There are 9 crystals that contain hydrogen to choose from, and the target is a minimum direct gap of 7.35 eV, within 0.08 eV. Each candidate gets its own G0W0@r2SCAN calculation in VASP. These values rest on structures that had already been relaxed with a different method, PBEsol.

The table below lists the mean atomic mass of each candidate, known beforehand.

```
candidate,mean atomic mass (u)
Na2ScH4ClO4 (P4/nmm),16.20
LiHS (Pmc2_1),13.34
NaHS (Pmc2_1),18.69
AgHS (Pmc2_1),46.98
Na2GaH4ClO4 (P4/nmm),18.27
Na2BH4ClO4 (P4/nmm),13.36
Na2AlH4ClO4 (P4/nmm),14.70
KHS (Pmc2_1),24.06
Na2InH4ClO4 (P4/nmm),22.02
```

For crystals that contain hydrogen, earlier calculations suggest that the minimum direct gap is mostly smaller when the mean atomic mass is higher. The choice of candidates follows that trend. The first candidate is Na2AlH4ClO4, and its minimum direct gap comes out as 7.81 eV. Since the value is above the target, Na2GaH4ClO4 follows, its mean atomic mass of 18.27 u being higher. It returns 7.33 eV. That matches the target of 7.35 eV, so this crystal is the one sought.